At what strain along [001] under uniaxial stress does B4SbAsP2 (Pmm2) have a mean nearest-neighbour distance of 2.022 Å, within 0.001 Å? GFN1-xTB runs in tblite are used to find out. The available settings are -1, 0, +1 and +2 %, and nothing in between can be run.

Starting at 0 % yields 2.025 Å. Current value: too high. It is known that stretching a crystal usually moves its atoms apart. Accordingly, -1 % comes next and gives 2.022 Å. Close enough to 2.022 Å. The search stops after two runs.